### Locating the thickness of a hydrogen-capped film with (001) faces at which SiGe (C2/c) reaches a target band gap

This section determines the thickness of a hydrogen-capped film with (001) faces that gives SiGe (C2/c) a band gap of 1.31 eV, within 0.06 eV, from PBEsol calculations in VASP. The available settings are limited to 5.6, 8.3, 11.1 and 13.9 Å.

At 13.9 Å, the first calculation yields 0.89 eV. Since the first run starts from the edge of the range and gives too low a value, the search can only move one way. The run with 11.1 Å follows and gives 1.07 eV. The direction is right but the step too small, so the next run uses 8.3 Å and gives 1.35 eV. This value is within the tolerance, which ends the search.